**Matching a target density within crystals of space group P6_3/mmc that contain nitrogen**

The aim is to find, among 9 crystals of space group P6_3/mmc that contain nitrogen, a crystal with a density of 6.642 g/cm³, to within 0.300 g/cm³. Each candidate is calculated in turn with PBE in VASP. Each candidate's mean atomic mass is known in advance. The table gives it.

\begin{tabular}{lr}
\hline
candidate & mean atomic mass (u) \\
\hline
Ge2N & 53.09 \\
ZnGeN & 50.67 \\
NbSiN3 & 32.60 \\
ZnGe2N2 & 47.73 \\
Mg3TiN3 & 23.26 \\
N & 14.01 \\
Hf3N & 137.37 \\
ZnSn2N & 79.20 \\
TlPdN & 108.27 \\
\hline
\end{tabular}

Among crystals of space group P6_3/mmc that contain nitrogen, a higher mean atomic mass has mostly gone with a higher density in earlier results. This guides which candidate I try next. First, ZnGeN: 6.303 g/cm³. That is too low, so I turn to a crystal with a higher mean atomic mass: Ge2N, at 53.09 u. It gives 6.088 g/cm³. The run for Ge2N goes against the tendency. Other factors besides the mean atomic mass matter. Since the value falls short, I move to a higher mean atomic mass and choose ZnSn2N (79.20 u). The result is 6.586 g/cm³. It matches the target of 6.642 g/cm³, and I stop after three runs.